Which of these 10 crystals that contain barium has a maximum zone-centre phonon frequency without LO shift of 286.19 cm⁻¹, within 20.00 cm⁻¹? We calculate the maximum zone-centre phonon frequency without LO shift one candidate at a time with MACE-MPA-0 in MACE 0.3.16. Earlier calculations already give the volume per atom of each candidate, listed below.

```
candidate     structure  volume per atom (Å³)
Ba2TlPCl2         P-6m2                36.147
BaHfIr6Si4       P6/mmm                16.662
Ba2SrTi2SnO9       Cmmm                13.291
Ba2HfSi2O8         P4bm                15.764
Ba3Ti2SnO9       P4/mmm                13.591
Ba4PbO5            I4/m                21.172
Ba4CdO5            I4/m                20.188
Ba2TaRuO6         Fm-3m                13.830
BaSrHfGeO6        F-43m                13.069
BaNi2AsP           P4mm                19.339
```

In earlier results for crystals that contain barium, those with a larger volume per atom have tended to show a lower maximum zone-centre phonon frequency without LO shift, and we use that to choose the next candidate.

1. The first candidate is BaHfIr6Si4, and it gives 465.27 cm⁻¹.
2. That is too high, so we moved to a crystal with a larger volume per atom: Ba4PbO5, at 21.172 Å³. It gives 275.88 cm⁻¹.

So this is the crystal we were looking for, and the search ends after two runs.